Search for a given mean nearest-neighbour distance among crystals of three elements

Among 12 crystals of three elements, one is sought whose mean nearest-neighbour distance equals 2.73 Å, to within 0.04 Å. Candidates are calculated one after another with PBEsol, using GPAW. The mean atomic mass of each candidate is already known and is listed in the following table.

```
candidate  structure  mean atomic mass (u)
AlNiCu          I4mm                 49.74
Nb5CrGa2       P-4m2                 82.00
Ti2TaAl6        C222                 48.73
Pt2Te3Se          Cm                141.99
ScTiC2          R-3m                 29.21
KMgSb         P4/nmm                 61.72
Ge3Sn2C         P3m1                 77.89
HfGe5N8         R-3m                 46.69
GaIn2Te3       P-3m1                113.69
Au3Bi2Sb        P3m1                188.44
InAlN2        Pmc2_1                 42.45
In2CdSe4         I-4                 93.99
```

Prior results for crystals of three elements suggest that the mean nearest-neighbour distance is mostly larger where the mean atomic mass is higher, and the search makes use of this relation.

The initial candidate, InAlN2, gives a value of 1.96 Å.

Because this value is below the target, the next calculation concerns Pt2Te3Se, whose mean atomic mass is higher, at 141.99 u. It returns 2.63 Å.

The value lies below the target. The next candidate is therefore Au3Bi2Sb, with a higher mean atomic mass of 188.44 u, and its calculation yields 2.71 Å.

This crystal thus satisfies the condition of the search, which ends here.